Finding the strain along [001] under uniaxial stress that gives TaBiO4 (I4_1/amd) the wanted density

The question is at which strain along [001] under uniaxial stress the density of TaBiO4 (I4_1/amd) comes to 8.112 g/cm³, within 0.004 g/cm³. It is settled by PBEsol calculations run in VASP 6.6.1. Runs are possible only at -3, -2, -1 and 0 %.

Starting at -2 %: 8.083 g/cm³.

Next run: -3 %, chosen because the value is too low and stretching a crystal usually lowers its density. It gives 8.111 g/cm³.

Done. At -3 % the result is 8.111 g/cm³, within range of 8.112 g/cm³, after two runs.